### Matching a wanted electron affinity within films that contain cadmium

Among 10 films that contain cadmium, one with an electron affinity of 4.005 eV, within 0.070 eV, is sought. Calculations use PBEsol in GPAW, for one candidate at a time. The band gap of each candidate is known from earlier calculations. The values are listed below.

| candidate | crystal structure | film | band gap (eV) |
|---|---|---|---|
| Cd3SeS2(100) | Imm2 | 8.4 Å | 1.550 |
| Rb2CdCl4(100) | I4/mmm | 10.4 Å | 3.238 |
| Cd2HgTe2Se(11-20) | P3m1 | 6.7 Å | 1.221 |
| ZnCdSe2(010) | Cm | 8.3 Å | 1.728 |
| Na4ZnCdS4(001) | I222 | 16.3 Å | 2.130 |
| Cd3Se2S(010) | Imm2 | 19.1 Å | 1.024 |
| CdCu2GeSe4(100) | I-42m | 11.5 Å | 0.756 |
| BeCdSeS(11-20) | R3m | 5.8 Å | 2.230 |
| CdS(10-10) | wurtzite | 10.7 Å | 1.418 |
| CdSnO3(001) | C2/m | 21.1 Å | 0.859 |

Among films that contain cadmium, earlier results link a larger band gap to a smaller electron affinity in most cases. This guides the search.

For CdS(10-10), the first candidate, the electron affinity is 4.500 eV. This is too high. So a crystal with a larger band gap is next: ZnCdSe2(010), with a band gap of 1.728 eV. It gives 4.070 eV. This is the crystal that was sought.